# A search of crystals of space group P4/mmm for a specified formation energy

This section identifies a crystal among 16 crystals of space group P4/mmm whose formation energy equals -0.64 eV/atom within 0.10 eV/atom. Each candidate is calculated in turn with r2SCAN in GPAW 26.7.0. The following table gives the known mean atomic mass of each candidate.

| candidate | mean atomic mass (u) |
|---|---|
| Ti2TaRu4Mo | 97 |
| Pb4Te2SeS | 149 |
| ZnSnS2 | 62 |
| NaSbS2 | 52 |
| ScTlF4 | 54 |
| Al6CoPtIr4 | 99 |
| Cd3SnTe4 | 121 |
| TaNbGa6 | 87 |
| Sn2SeS | 87 |
| Sr2HfTiO6 | 50 |
| TiNb2Ru3 | 89 |
| Sr3HfTi2O9 | 45 |
| BaCaTi2O6 | 37 |
| Cd7Sn | 113 |
| K2AlF5 | 25 |
| CuPbPF | 80 |

For crystals of space group P4/mmm, a higher mean atomic mass mostly goes with a higher formation energy in earlier results. We use this trend to choose the next candidate.

The search begins with Ti2TaRu4Mo, which yields -0.40 eV/atom.

To bring the value down, we move to TiNb2Ru3, which has a lower mean atomic mass (89 u). Its result is -0.44 eV/atom.

A straight line through the last two results puts the target at a mean atomic mass of about 49 u. Of the remaining candidates, Sr2HfTiO6 comes closest (50 u) and gives -3.51 eV/atom.

A higher mean atomic mass should raise the result, so we calculate Sn2SeS, with 87 u, and find -0.39 eV/atom.

This is too high, so we turn to a crystal with a lower mean atomic mass: CuPbPF, with a mean atomic mass of 80 u, gives -0.67 eV/atom.

This crystal fulfils the criterion, which concludes the search.